For MgGeO3 (C2/c), the share of Mg replaced by Zn giving a lattice parameter b of 9.205 Å, with a tolerance of 0.020 Å, was searched for. The calculations were carried out at the SevenNet-l3i5 level using SevenNet. Only the settings 0, 25, 50, 75 and 100 % can be used for the runs.

The search was started at 100 %. The result was 9.533 Å. A value above the target was obtained in the first run, which used a setting at one end of the range. The search is therefore continued on the one remaining side, with 50 %. The result is 9.200 Å. This lies within the tolerance, and the search is ended.